Finding the biaxial strain in the (001) plane that brings SiO2 (rutile) to a chosen minimum direct gap

This search asks which biaxial strain in the (001) plane gives SiO2 (rutile) a minimum direct gap of 8.010 eV, to within 0.020 eV. Each step is a PBE0@PBE calculation in GPAW 26.7.0. The atomic positions and cell shapes are relaxed beforehand with PBEsol. We can compute the crystal only at 0, +0.8, +1.6 and +2.4 %.

A first calculation at 0 % yields 8.278 eV.

No setting lies past the first one, and that first run gives a value that is too high. The search therefore turns to the remaining side and tries +0.8 %, which produces 8.142 eV.

A linear estimate from the last two results points to about +1.58 %. We run the closest setting, +1.6 %, and get 8.012 eV.

That meets the target of 8.010 eV within the tolerance, so no further runs are needed.